For AlN (rock salt), find the pressure at which the mean nearest-neighbour distance comes to 2.008 Å within 0.001 Å. Each run is a calculation with PBEsol in VASP. Only the following settings are available: 0, 1.5, 3 and 6 GPa.

A first calculation at 0 GPa yields 2.022 Å. Next step: 1.5 GPa, chosen because the value is too high and pressure usually brings the atoms closer together. This run gives 2.019 Å. Drawing a straight line through the last two results puts the target at about 7.0 GPa, so 6 GPa is run next and gives 2.008 Å. Here the result meets the target of 2.008 Å within the tolerance, and the search is finished.

The table below collects every run from the steps above, in the order they were carried out.

```
pressure (GPa)  mean nearest-neighbour distance (Å)
0                                             2.022
1.5                                           2.019
6                                             2.008
```